# Tuning the density of ZrTi3O8 (P-4m2) by pressure

For ZrTi3O8 (P-4m2), the pressure is sought at which the density equals 4.042 g/cm³ to within 0.020 g/cm³. The calculations employ SevenNet-0 and were run in SevenNet. Runs are possible at 0, 4, 8, 12 and 16 GPa and at no other settings.

The initial run was made at 0 GPa and produced 4.003 g/cm³.

Because pressure raises the density, a value that is too low indicates which side of the range to pursue. The run at 4 GPa was chosen on that basis and yields 4.094 g/cm³. Between the neighbouring settings 0 GPa and 4 GPa the result passes the target of 4.042 g/cm³, yet neither setting lies within the tolerance. The nearest result is that of 0 GPa, namely 4.003 g/cm³. Interpolating linearly, the target would be reached at roughly 1.7 GPa.